Finding a crystal with a chosen band gap among crystals of three elements

There are 13 crystals of three elements to choose from. We look for one with a band gap of 2.899 eV, within 0.200 eV. The band gap is calculated with DD-RSH-CAM in VASP, one candidate at a time. The atomic positions and cells had already been relaxed with PBEsol.

The mean atomic mass is already known for each candidate. The table lists it.

| candidate | mean atomic mass (u) |
|---|---|
| ZnIn2Se4 (P-42m) | 87.27 |
| K6SeS2 (I4/mmm) | 41.96 |
| Li6SeS2 (I4/mmm) | 20.53 |
| SrTiO3 (R3c) | 36.70 |
| Na6SeS2 (I4/mmm) | 31.23 |
| ZnIn2S4 (P-42m) | 60.47 |
| MgTiN2 (I-42d) | 25.05 |
| Si5GeN8 (I-4) | 23.22 |
| Li4GeO4 (Cmcm) | 18.27 |
| SrHfO3 (R-3c) | 62.82 |
| Al3SbAs2 (Imm2) | 58.76 |
| ZrSi5N8 (I-4) | 24.55 |
| HfSi5N8 (I-4) | 30.78 |

Earlier results for crystals of three elements show a trend. Those with a higher mean atomic mass mostly have a smaller band gap. We use this to choose the next candidate. Si5GeN8 is calculated first. Its band gap is 6.052 eV. We are above the target. Next is ZnIn2S4, with a higher mean atomic mass of 60.47 u. Its result is 2.924 eV. The value agrees with 2.899 eV within the tolerance. So this crystal is the one we wanted.